### Screening crystals that contain magnesium by band gap

We search 13 crystals that contain magnesium for one with a band gap of 3.3 eV, within 0.2 eV. Each candidate is calculated in turn with LDA in VASP. Structure relaxation had been done separately, with PBE. For guidance, the table below gives the known mean atomic mass of each candidate.

| candidate | structure | mean atomic mass (u) |
|---|---|---|
| MgRuP2 | R3m | 46.83 |
| MgTi2O5 | Cmcm | 25.00 |
| Mg2Zn2Si4P5N3 | P1 | 30.54 |
| MgSn2O3 | P2_1/m | 51.62 |
| Mg3Zn3Al3GaO12 | Cm | 27.81 |
| MgNbOs2C4 | P4mm | 68.21 |
| K2MgF4 | I4/mmm | 25.50 |
| MgHfZnSe4 | C2/m | 83.44 |
| MgHg2Te3 | Imm2 | 134.71 |
| MgCd2HgTe4 | Amm2 | 120.01 |
| MgZnO2 | P-4m2 | 30.42 |
| Mg2SiO4 | spinel | 20.10 |
| Li2MgMn3O8 | R-3m | 23.64 |

For crystals that contain magnesium, earlier results suggest that as the mean atomic mass rises, the band gap tends to fall. That helps in choosing which candidate to try.

First we calculate K2MgF4 and obtain 6.1 eV. This is too high, so we go to a crystal with a higher mean atomic mass: MgHfZnSe4, whose mean atomic mass is 83.44 u. It gives 0.9 eV. Linear estimation from the last two results points to a mean atomic mass of about 56.70 u. Next is MgSn2O3, closest at 51.62 u, giving 1.1 eV. Since the value is too low, we move to Mg3Zn3Al3GaO12, which has a lower mean atomic mass (27.81 u). The result is 2.4 eV. We did not find the crystal we were looking for. The results and the guiding rule narrow the mean atomic mass down to the range from 25.50 u to 27.81 u, yet no untried candidate on our list sits inside it. Of everything computed, Mg3Zn3Al3GaO12's value of 2.4 eV came closest.